The target is a minimum direct gap of 5.95 eV, within 0.20 eV, among 10 crystals of two elements. We evaluate the candidates singly with LDA in GPAW with local orbitals. We take the crystal structures as relaxed with PBE and do not relax them again.

For every candidate, we know the mean atomic mass in advance, as the table shows.

```
candidate	mean atomic mass (u)
TlI (rock salt)	165.64
Nb2O5 (Pbam)	37.97
SiO2 (P4_32_12)	20.03
MgTe (wurtzite)	75.95
Nb2O5 (Cmmm)	37.97
SiO2 (Pna2_1)	20.03
GeO2 (P3_121)	34.88
FeS2 (Pnnm)	39.99
HfO2 (P4_2/nmc)	70.16
CdTe (zinc blende)	120.00
```

Earlier work on crystals of two elements shows the minimum direct gap mostly falling as the mean atomic mass rises, so candidates with a higher mean atomic mass are expected to have a smaller minimum direct gap.

Our first calculation, on GeO2, returns 3.15 eV.

The value falls short, so we move to SiO2 (P4_32_12), with a lower mean atomic mass of 20.03 u. It returns 5.86 eV.

This crystal meets 5.95 eV, and the search concludes.